At what biaxial strain in the (001) plane does the volume per atom of In2AsP (Pmm2) come to 26.92 Å³ within 0.07 Å³? I determined this with PET-OMAD-S calculations in UPET 0.3.1. The available runs cover 0, +1.5, +3 and +4.5 % and nothing in between.

The run at 0 % comes out at 26.79 Å³. With the value too low, I used what is known from physics: stretching a crystal usually gives it more volume. That pointed me to +3 %, and the run gave 27.40 Å³. The runs at 0 % and +3 % bracket the target. Next is +1.5 %, between the two: 27.12 Å³. The search ends without a match. The target, 26.92 Å³, falls between the results for the neighbouring settings 0 % and +1.5 %, and neither of them is close enough. I list 0 % as the nearest, with 26.79 Å³. Interpolating linearly between the two, I would expect the target at about +0.6 %.

The table below gives every run, in the order in which I ran them.

```
strain (%),volume per atom (Å³)
0,26.79
3,27.40
1.5,27.12
```